**Finding a crystal with a given band gap among crystals of three elements**

We have 9 crystals of three elements. We want one with a band gap of 1.3 eV, give or take 0.1 eV. Each candidate is calculated separately with LDA in GPAW. One point on the geometry. The structures come from an earlier relaxation with PBEsol.

One thing is known in advance: the mean atomic mass. This table gives it for each candidate.

```
candidate,structure,mean atomic mass (u)
SrHg2As2,I4/mmm,127.7
MgGeO2,Cmc2_1,32.2
Ge2Bi2Se5,Cm,106.5
Ga2AsP,Cmm2,61.3
Mg2AsI,R3m,62.6
NiPd3Si4,R3,61.3
Li2PdH4,I4/mmm,17.8
FePd6Sb,P4/mmm,102.0
Al5GaAs6,P3m1,54.5
```

We can lean on earlier results for crystals of three elements. In those, the band gap is mostly smaller where the mean atomic mass is higher. So we pick candidates with that in mind.

We start with Ge2Bi2Se5. The result is 0.3 eV.

Below target. We go to Al5GaAs6, with its lower mean atomic mass of 54.5 u, and get 1.1 eV.

Draw a straight line through the last two results. It puts the target at a mean atomic mass of about 41.5 u. Of the crystals left, MgGeO2 comes nearest, at 32.2 u. It gives 1.8 eV.

Let me write down the range: 32.2 u to 54.5 u. That is where the mean atomic mass of the crystal we want should fall, given the rule and the results so far. Next to it go the untried candidates. None of them fits inside the range. The search closes after three runs, with Al5GaAs6 nearest at 1.1 eV.